The question is which of 14 crystals that contain hydrogen reaches a density of 4.30 g/cm³ within 0.20 g/cm³. Calculations with r2SCAN in GPAW address one candidate at a time. For each candidate the mean atomic mass is known in advance:

```
candidate,structure,mean atomic mass (u)
SrGaGeH,P3m1,57.75
Li2HCl,R-3m,12.58
KYMgH6,P3m1,17.60
CsCdH3,cubic perovskite,49.67
MnHO2,P2_1/c,21.99
ZrH2,I4/mmm,31.08
Na2PtH6,Fm-3m,27.46
NaHF2,R-3m,15.50
TaHO2,P4/mmm,53.49
ZnAgH2,P4/mmm,43.82
KH,rock salt,20.05
NaCuH2S2,Pccm,25.45
NaAg3H4,Pmmm,43.83
KPTeH2O3,Cm,30.96
```

Among crystals that contain hydrogen, a higher mean atomic mass mostly goes with a higher density, according to earlier results. The search uses this.

The first candidate is NaAg3H4, with a density of 6.60 g/cm³.

A candidate with a lower mean atomic mass should bring the value down. The next one is Na2PtH6, whose mean atomic mass is 27.46 u, and it gives 4.32 g/cm³.

With a target of 4.30 g/cm³, this crystal meets the criterion, and no further crystals are needed.